### Locating a required Young's modulus among crystals of space group Imm2

From a set of 11 crystals of space group Imm2, a crystal with a Young's modulus of 84.73 GPa, within 10.00 GPa, is to be found. For this, PBEsol calculations in the unnamed code are carried out on one candidate after another. The table below lists the volume per atom of each candidate, as obtained in earlier calculations.

| candidate | volume per atom (Å³) |
|---|---|
| TiVGe2 | 14.862 |
| Ga2InAs3 | 24.376 |
| GaIn2Bi3 | 35.769 |
| Si5Ge7Sn2 | 23.089 |
| YSc2In2N5 | 12.350 |
| MgCdHg3Te5 | 34.208 |
| Si2Ge3Sn | 23.385 |
| Sr2Ca2Sb2O | 27.475 |
| TiMo3N2 | 11.665 |
| Ga5AsP4 | 20.587 |
| TaMoN2 | 10.268 |

Among crystals of space group Imm2, earlier results indicate that a larger volume per atom mostly goes with a lower Young's modulus. The search uses this as a guide.

The first calculation concerns MgCdHg3Te5. Its Young's modulus comes out at 35.75 GPa. Because the result lies below the target, the choice falls on a crystal with a smaller volume per atom, namely Sr2Ca2Sb2O (27.475 Å³). The calculated value is 70.59 GPa. A linear estimate through the last two points indicates a volume per atom of about 24.742 Å³ for the target. The remaining candidate nearest to this is Ga2InAs3, at 24.376 Å³, which gives 88.64 GPa. The result matches the target of 84.73 GPa within the tolerance, so this crystal is the one sought, found after three runs.